Search over strain along [110] under uniaxial stress for a target uniaxial stress in AlNi (CsCl type)

At which strain along [110] under uniaxial stress does the uniaxial stress of AlNi (CsCl type) come to 2.5 GPa, within 0.4 GPa? This is determined by calculations with PBE in VASP. The available settings are limited to -2, -1, +1 and +2 %, and no runs are possible in between.

A first run at −1 % gives a value of −2.3 GPa. Status: the value is too low. It is known that more stretching needs more tensile stress. Setting +2 % lies on the side this indicates, and its result is 4.5 GPa. The last two runs, joined by a straight line, point to roughly +1.1 %. Run at +1 %: 2.3 GPa. This is within tolerance of the target, and the search ends.

For reference, the following table gives every run made so far, in chronological order.

```
strain (%)  uniaxial stress (GPa)
−1                           −2.3
2                             4.5
1                             2.3
```